Finding the strain along [11-20] under uniaxial stress that gives Ga3NO3 (R-3m) a desired band gap

Calculations with PBE in Quantum ESPRESSO 7.5 are used to determine the strain along [11-20] under uniaxial stress at which Ga3NO3 (R-3m) reaches a band gap of 1.712 eV, allowing a deviation of 0.004 eV. Calculations are available only at -1, 0, +1 and +2 %, so the answer can be given only in terms of these settings.

The first run, at −1 %, gives 1.722 eV. The opening run used a setting at the limit of the range, and its value turned out to be too high. This left only one side of the range open, so the search moved on to 0 %, where the value was 1.713 eV. No further calculation is required, as this result already lies within the tolerance.